For CsSnI3 (cubic perovskite), we search for the pressure that brings the shortest interatomic distance to 2.92 Å. A result within 0.02 Å counts as a match. The method is r2SCAN, and the program is the unnamed code. Only the following settings are possible for the runs: -2, -1, 0, 0.3, 1.5, 3, 5, 7.5 and 10 GPa.

The first run is at 0 GPa. It gives 3.11 Å. The result was too high, so the setting had to change. From physics, pressure usually brings the atoms closer together. This points to 3 GPa, which gave 2.98 Å. A straight line through the last two runs reaches the target at about 4.38 GPa. The nearest setting we can use is 5 GPa. It gives 2.92 Å. So the target of 2.92 Å is met within the tolerance. It took three runs.